To find the biaxial strain in the (0001) plane that brings the effective hole mass of In2Se3 (P6_1) to 1.041 mₑ within 0.020 mₑ, a series of r2SCAN calculations was run in VASP 6.6.1. Calculations are, however, available only at -1, -0.5, 0, +0.5 and +1 %, so the answer must be drawn from these settings alone.

The first run, at −1 %, gives 1.287 mₑ. At the extreme setting tried first, the value came out too high. This leaves only the settings on one side of it, and of these 0 % is the next to be tried, yielding 1.107 mₑ.

Taking the last two results to lie on a straight line gives an estimate of about +0.37 %, and the run is made at the nearest available setting, +0.5 %. It gives 1.034 mₑ. This agrees with the target of 1.041 mₑ to within the tolerance, and the search ends after three runs.